At what share of Ag replaced by Pt is the distance to the site's neighbours of Ag (C2/m) equal to 2.8556 Å, within 0.0006 Å? We settle this with EAM calculations in LAMMPS 22 Jul 2025. Only the settings 0, 3.7, 6.25 and 12.5 % can actually be computed here.

Our first calculation is at 3.7 %, and it gives 2.8586 Å. Too high so far. A second run at 6.25 %, to learn the direction, gives 2.8558 Å. This lands close enough to 2.8556 Å, and we stop.